The search concerns which of 13 crystals of space group R-3m has an elastic constant C13 of 122 GPa to within 8 GPa. Candidates are evaluated one by one using PET-OMat-S in UPET 0.3.1.

The following table lists the candidates together with their mean nearest-neighbour distance, taken from earlier calculations.

\begin{tabular}{lr}
\hline
candidate & mean nearest-neighbour distance (Å) \\
\hline
MnFeCo3Pd3 & 2.647 \\
NiPtSi4 & 2.385 \\
Ni2Cu5 & 2.515 \\
Cr3In2 & 2.467 \\
Y2AlAg5 & 2.930 \\
Cu5Ir & 2.416 \\
As & 2.559 \\
SiSn4 & 2.728 \\
Zr2PN & 2.411 \\
Ta4NbC5 & 2.233 \\
YSc2Ga2N5 & 2.235 \\
Co3Pd3Sn2 & 2.591 \\
Ta5W2C7 & 2.209 \\
\hline
\end{tabular}

For crystals of space group R-3m, it is known from earlier results that the elastic constant C13 is mostly lower where the mean nearest-neighbour distance is larger. This relation is applied when candidates are chosen. The first candidate, NiPtSi4, yields an elastic constant C13 of 131 GPa. Since this result is too high, a crystal with a larger mean nearest-neighbour distance is selected next: Cu5Ir, with 2.416 Å, which gives 24 GPa. The result lies below the target, and the next candidate is therefore Zr2PN, whose mean nearest-neighbour distance is smaller at 2.411 Å. A value of 118 GPa is obtained. With this value, the target of 122 GPa is reached, and this crystal was taken as the answer after three runs.